### A wanted electron affinity within a set of films with (110) faces

Using GPAW with HSE06@PBE, we calculate the electron affinity of one candidate at a time until one of the 10 films with (110) faces comes within 0.20 eV of 1.15 eV. Keep in mind that the structures were not relaxed with the same method: the relaxation was done with r2SCAN. The following table gives the band gap for each candidate, as obtained in earlier calculations.

| candidate | crystal structure | film | band gap (eV) |
|---|---|---|---|
| SrF2(110) | fluorite | 16.3 Å | 7.452 |
| Cs2IBr(110) | P4/mmm | 12.4 Å | 4.577 |
| Sr2SeS(110) | P4/mmm | 15.5 Å | 3.390 |
| SnSiO4(110) | C222_1 | 5.1 Å | 4.519 |
| BAs(110) | zinc blende | 15.2 Å | 1.054 |
| AgBr(110) | rock salt | 14.0 Å | 2.027 |
| BSbO4(110) | I4_1/amd | 6.7 Å | 3.291 |
| SrCaTe2(110) | P4/mmm | 16.2 Å | 2.622 |
| SiGe(110) | zinc blende | 9.8 Å, H-capped | 1.674 |
| Li2SiO3(110) | Cmc2_1 | 9.3 Å | 5.799 |

Earlier results for films with (110) faces show that those with a larger band gap mostly have a smaller electron affinity. We use this to guide the choice. The search starts at Sr2SeS(110), and the electron affinity we obtain is 1.83 eV. The result is above the target, so the next candidate should have a larger band gap. We take SnSiO4(110), whose band gap is 4.519 eV, and get 5.04 eV. With SnSiO4(110), the result moved away from the target although the band gap pointed the other way. We take this into account and go on. Since we are above the target, we move to a larger band gap. The candidate is SrF2(110) (7.452 eV), and it gives 0.79 eV. Too low. We therefore choose Li2SiO3(110), with a smaller band gap of 5.799 eV, and obtain 1.20 eV. This crystal is the one we were looking for, since its result lies within the tolerance of the target.